**Solution sheet: band gap of crystals of space group I-4m2**

Which of 10 crystals of space group I-4m2 has a band gap of 8.117 eV, within 0.100 eV? The band gap is calculated for one candidate at a time, with HSE03 in VASP. All structures had been relaxed with PBE first. That is a different method from the one used here. The table below gives the known mean atomic mass of each candidate.

```
candidate,mean atomic mass (u)
In2TlP3,87.82
HfSi2SnO8,40.11
InP,72.90
Ti3Pt3SiGe2,100.24
Al2TlP3,58.54
KScF4,26.67
Cd3TeS2,88.16
AlIn2P3,58.26
Ga2In3P5,63.88
Ga2TlP3,72.79
```

Earlier results for crystals of space group I-4m2 help here. In these, the band gap is mostly smaller when the mean atomic mass is higher. First candidate: In2TlP3. Result: 0.365 eV. That is too low. So a crystal with a lower mean atomic mass is next: KScF4, with 26.67 u. It gives 8.050 eV. This is the crystal we were looking for.